# Adjustment of strain along [100] under uniaxial stress to meet a volume per atom specification for Sc2GeTe2Se2 (I-4m2)

The task is to locate the strain along [100] under uniaxial stress at which Sc2GeTe2Se2 (I-4m2) reaches a volume per atom of 26.006 Å³, with a tolerance of 0.020 Å³. Calculations were done with PET-OMAD-S in UPET. Only the following settings can be checked: 0, +0.75, +1.5 and +2.25 %.

Run 1 was made at 0 % and gave 25.552 Å³. So far the value is too low, and stretching a crystal usually gives it more volume. On that basis +0.75 % is next. Outcome: 25.703 Å³. A straight line through the last two runs reaches the target at about +2.25 %. The nearest available setting is +2.25 %, which gives 26.014 Å³. Since this is within tolerance, the search ends after three runs.